## Biaxial strain in the (0001) plane required for a target density in Ga3InSe2S2 (P3m1)

The target is a density of 4.676 g/cm³ for Ga3InSe2S2 (P3m1), within 0.010 g/cm³, and the setting to be found is the biaxial strain in the (0001) plane. All runs use MACE-MPA-0+D3(BJ) in MACE 0.3.16. The available settings are limited to -2.25, -1.5, -0.75 and 0 %, and no runs are possible between or beyond them.

The search begins at 0 %. The result is 4.591 g/cm³. So far the result is too low. It is known that stretching a crystal usually lowers its density, and this points to -1.5 % as the next setting. That run gives 4.710 g/cm³.

The straight line through the last two points crosses the target at about -1.07 %. Running at -0.75 %, the closest available setting, gives 4.650 g/cm³. Between -1.5 % and -0.75 %, two adjacent settings, the result passes through 4.676 g/cm³, yet neither setting lands within the tolerance. The closest result is 4.650 g/cm³, from -0.75 %. A linear estimate places 4.676 g/cm³ at roughly -1.07 %.